**Adjusting pressure to reach a chosen lattice parameter a in Fe4Co3 (R3)**

Goal for Fe4Co3 (R3): find the pressure that gives a lattice parameter a of 6.3976 Å, to within 0.0200 Å. Runs are done in VASP at the PBE level. Calculations are limited to 0, 2.5, 5 and 10 GPa.

The first setting tried is 0 GPa, which gives 6.7055 Å. Pressure usually shortens the lattice parameters. With the value too high, that points to 5 GPa as the next setting. Result: 6.6428 Å. Right direction, too short a step. The next run at 10 GPa gives 6.4026 Å. Close enough to 6.3976 Å. Stopped after three runs.